Which of 12 crystals that contain magnesium has a formation energy of -2.475 eV/atom, within 0.060 eV/atom? I calculate the formation energy candidate by candidate with PBE+U in VASP.

For every candidate I already have the mean atomic mass:

| candidate | structure | mean atomic mass (u) |
|---|---|---|
| K4MgNi3F12 | Im-3m | 29.24 |
| Na4MgNi3F12 | Cmmm | 26.02 |
| MgFeB3O7 | Cmme | 18.71 |
| Mg3Cr2O7 | Cmcm | 24.07 |
| MgZn8CoO10 | P3m1 | 38.31 |
| MgCo3Sn4O12 | Im-3 | 43.40 |
| MgFeCuF6 | P321 | 28.63 |
| Na2MgVF7 | Imma | 23.11 |
| Ba5Eu4Mg4 | I4/m | 107.05 |
| Mg3Ni2O6 | R-3c | 26.03 |
| MgMnO3 | R-3 | 25.45 |
| MgNi7O8 | P4/mmm | 35.20 |

Among crystals that contain magnesium, a higher mean atomic mass has mostly gone with a higher formation energy in earlier results. I let this guide my choice.

Run 1: MgCo3Sn4O12, with a formation energy of -1.804 eV/atom. Since the result exceeds the target, I choose MgMnO3, with a lower mean atomic mass of 25.45 u. It yields -2.383 eV/atom. A straight line through the last two results puts the target at a mean atomic mass of about 22.60 u. Among the remaining candidates, Na2MgVF7 comes nearest (23.11 u). It gives -3.356 eV/atom. The value is below the target. I move to Mg3Cr2O7, whose mean atomic mass is higher (24.07 u), and obtain -2.458 eV/atom. That matches the target of -2.475 eV/atom within the tolerance, and I stop after four runs.